# Determination of the number of layers at which SbBr3 (R-3) reaches a target ionisation energy

This search determines the number of layers that brings the ionisation energy of SbBr3 (R-3) to 6.870 eV, within 0.010 eV. Calculations use r2SCAN+D3(BJ) and are performed in VASP 6.6.1. Runs are available only at the following settings: 1, 2, 3 and 4 layers.

First run: setting 1 layer, result 7.142 eV. Run 1 was made at an extreme setting, and its result was too high. The search therefore continues on one side only, with 2 layers. Result: 6.988 eV. Direction correct, step insufficient. Next run at 3 layers: 6.909 eV. The target has not yet been reached in the direction of the last step, so the setting is moved further, to 4 layers. Result: 6.868 eV. This is within the tolerance, and the search ends.